Screening crystals of space group Imm2 that contain sulfur for a wanted maximum zone-centre phonon frequency without LO shift

Using UPET 0.3.1 with PET-OMat-S, candidates among 9 crystals of space group Imm2 that contain sulfur are calculated one by one until one has a maximum zone-centre phonon frequency without LO shift of 251.3 cm⁻¹, within 7.0 cm⁻¹. Listed here: mean nearest-neighbour distance for every candidate, taken from earlier calculations.

```
candidate	mean nearest-neighbour distance (Å)
Sn3TeSeS	2.93
Mg3Pb2SeS4	2.61
BeCd2Se2S	2.35
Cu2GeTeS2	2.35
Ge3TeSeS	2.65
Cd2HgSe2S	2.62
Pb3TeSeS	3.05
Mg4CdSe4S	2.57
Hg5TeSe2S2	2.68
```

Choice of candidate uses a trend from earlier results: among crystals of space group Imm2 that contain sulfur, those with a larger mean nearest-neighbour distance mostly have a lower maximum zone-centre phonon frequency without LO shift. First candidate: Ge3TeSeS, with a maximum zone-centre phonon frequency without LO shift of 230.7 cm⁻¹. To bring the value up, Mg3Pb2SeS4 is chosen (mean nearest-neighbour distance 2.61 Å, smaller). Result: 339.0 cm⁻¹. To bring the value down, Cd2HgSe2S is chosen (mean nearest-neighbour distance 2.62 Å, larger). Result: 250.8 cm⁻¹. Match found. The search ends with this crystal.